This section seeks the share of Ga replaced by Al at which Ga4In4Se5S3 (Pm) attains a density of 4.76 g/cm³, to within 0.03 g/cm³, using PBE+D3(BJ) as implemented in VASP. Calculations are available only at 0, 25, 50, 75 and 100 %, so the answer can be given only in terms of these settings.

The search begins at 75 %, where the calculation yields 4.43 g/cm³. Since the result is too low and the direction of change is not yet known, a second run is carried out at 25 %, which yields 4.77 g/cm³. The result is thus within the tolerance, which concludes the search after two runs.